For WMo2S6 (P3m1), the strain along [11-20] under uniaxial stress is to be found at which the minimum direct gap comes to 2.751 eV ± 0.010 eV. Each setting is calculated with PBE0@PBE in GPAW. Lattice and atomic positions were taken from an earlier relaxation carried out with PBE+D3(BJ). The possible settings for a run are limited to -2, -1, 0, +1 and +2 %, so the answer has to be found among these values.

We begin at 0 %, which yields 2.811 eV. A second run at −2 % is needed, as the value is too high and one point alone cannot show which way to go. It yields 2.930 eV. A straight line through the last two runs reaches the target at about +1.0 %. The nearest available setting is +1 %, which gives 2.755 eV. That is within the tolerance, and no further run is needed.

All runs of this procedure are summarised in the following table, in chronological order.

| strain (%) | minimum direct gap (eV) |
|---|---|
| 0 | 2.811 |
| −2 | 2.930 |
| 1 | 2.755 |